This section determines the biaxial strain in the (0001) plane at which Li2TaNbO6 (R3) has a mean nearest-neighbour distance of 1.945 Å, to within 0.001 Å, using PBEsol calculations in VASP. I could run the calculations only at the following settings: -1.6, -0.8, 0, +0.8 and +1.6 %.

A first run at 0 % resulted in 1.932 Å. It is known that stretching a crystal usually moves its atoms apart. Because the current value was too low, this pointed to +1.6 % as the next setting, and the run there gave 1.945 Å. Since this value lies within the tolerance, no further runs were needed, and the search took two runs in total.